The strain along [110] under uniaxial stress at which MnNi2Sn (Heusler) attains a transverse strain of -0.4 %, within 0.1 %, is sought through calculations with MACE-MPA-0 in MACE. Values exist only at -2, -1, +1 and +2 %, with no intermediate settings.

A first calculation at -1 % yields 0.4 %. The result is too high, and because a crystal that is stretched in one direction usually shrinks across it, the correction points toward +2 %. The run there gives -0.7 %. A straight line through the last two runs reaches the target at about +1.2 %, and the nearest available setting, +1 %, gives -0.4 %. This meets the target of -0.4 %: at +1 % the value is -0.4 %, after three runs.